# Indium-doped crystals screened by substitution energy

The aim was to find which of 12 indium-doped crystals had a substitution energy of -0.67 eV, within 0.10 eV. The substitution energy was calculated for one candidate at a time with PBEsol in CP2K.

Before the search, the change in volume per atom of each candidate was already known from earlier calculations:

```
candidate   crystal structure                                                                defect  change in volume (%)
Sn3PbTe4                 Cmmm                                            In-doped, cell of 32 atoms                  -0.6
Hf2Ge                  I4/mcm                                            In-doped, cell of 24 atoms                   1.8
Ti2SnC               P6_3/mmc  In-doped, +1.6% biaxial strain in the (0001) plane, cell of 32 atoms                   0.2
AgSnSe2                  R-3m                                            In-doped, cell of 28 atoms                  -0.6
Ba3LiN               P6_3/mmc                                            In-doped, cell of 30 atoms                  -2.5
Hg2TeSe                   R3m                                            In-doped, cell of 28 atoms                   0.7
Cu2HgSnSe4              I-42m                                            In-doped, cell of 40 atoms                  -0.5
PtSb2                    Pa-3                                            In-doped, cell of 24 atoms                   0.2
Hf2Al3Cu                 R-3m                                            In-doped, cell of 24 atoms                   1.5
Si2GeSn                  Pmm2                                            In-doped, cell of 24 atoms                   1.9
MgZrN2                   R-3m                                            In-doped, cell of 28 atoms                   0.8
Cs2TeCl6                Fm-3m                                            In-doped, cell of 36 atoms                  -1.5
```

In earlier results for indium-doped crystals, those with a larger change in volume per atom mostly also had a higher substitution energy, and this trend guided the search.

1. The first candidate was In-doped Hf2Al3Cu, with a substitution energy of 0.88 eV.
2. This was too high, so a crystal with a smaller change in volume per atom came next: In-doped Cu2HgSnSe4, with a change in volume per atom of -0.5 %. It gave -0.32 eV.
3. A straight line through the last two results put the target at a change in volume per atom of about -1.1 %. Of the crystals left, In-doped Cs2TeCl6 came nearest (-1.5 %), and it gave -0.64 eV.

This was the crystal that had been looked for, and the search ended after three runs.